# TaWSe2S2 (P3m1): adjusting biaxial strain in the (0001) plane to reach a set volume per atom

This search aimed to find the biaxial strain in the (0001) plane that brings the volume per atom of TaWSe2S2 (P3m1) to 19.495 Å³, within 0.030 Å³. All runs used PBE+D3(BJ) in VASP. Calculations could be set up at -0.5, 0, +0.5 and +1 % and at no other settings.

Starting at 0 %, we obtained 19.323 Å³. Because stretching a crystal usually gives it more volume and the last result was too low, the next setting followed directly: +1 %. Its run gave 19.659 Å³.

A linear estimate from the last two runs gave about +0.51 %. At +0.5 %, the nearest available setting, the result was 19.490 Å³. It lay within the tolerance, and the search stopped there.

Below, the runs described so far are listed in the order they were carried out.

```
strain (%)  volume per atom (Å³)
0                         19.323
1                         19.659
0.5                       19.490
```